Using PBEsol in GPAW, the surface energy is calculated for one candidate after another, in order to find which of 10 films with (10-10) faces reaches 1.78 J/m² within 0.07 J/m².

For each candidate, the mean nearest-neighbour distance has already been calculated. The values are as follows.

\begin{tabular}{lrrr}
\hline
candidate & crystal structure & film & mean nearest-neighbour distance (Å) \\
\hline
ZnTe(10-10) & P6\_3mc & 12.4 Å & 2.55 \\
Fe2Si(10-10) & P-3m1 & 10.1 Å & 2.34 \\
CsICl2(10-10) & R-3m & 5.4 Å & 2.78 \\
Al3Pt2(10-10) & P-3m1 & 7.3 Å & 2.47 \\
AlN(10-10) & wurtzite & 10.8 Å & 1.85 \\
Li5Al4(10-10) & P-3m1 & 7.7 Å & 2.68 \\
Zr(10-10) & hcp & 16.5 Å & 3.10 \\
CrPtTe4(10-10) & P-3m1 & 3.4 Å & 2.63 \\
BaTl2(10-10) & P6\_3/mmc & 9.1 Å & 3.29 \\
FePd(10-10) & NiAs type & 9.3 Å & 2.56 \\
\hline
\end{tabular}

Among films with (10-10) faces, the surface energy has in earlier results mostly fallen as the mean nearest-neighbour distance rises, and the search is guided accordingly.

Starting with Al3Pt2(10-10), the calculated surface energy is 2.06 J/m².

Since the value is too high, a candidate with a larger mean nearest-neighbour distance is chosen, namely FePd(10-10) (2.56 Å). The calculation gives 1.80 J/m².

This crystal therefore satisfies the condition, and the search ends after two runs.